# Biaxial strain in the (001) plane needed for a given volume per atom in Ni2AuSn (Cmcm)

At what biaxial strain in the (001) plane does the volume per atom of Ni2AuSn (Cmcm) come to 14.45 Å³, within a tolerance of 0.04 Å³? Calculations with PET-MAD-S 1.6 in UPET are used to find out. Calculations for this entry are available only at -2.4, -1.2, 0, +1.2 and +2.4 %.

The first run, at +2.4 %, gives 14.80 Å³. Given that stretching a crystal usually gives it more volume, a result that is too high calls for a move toward +1.2 %. The run there gives 14.63 Å³. Taking a straight line through the previous two runs, the target falls at about −0.1 %, and the closest setting that can be used, 0 %, produces 14.46 Å³. This meets the target of 14.45 Å³ within the tolerance, and the search is complete.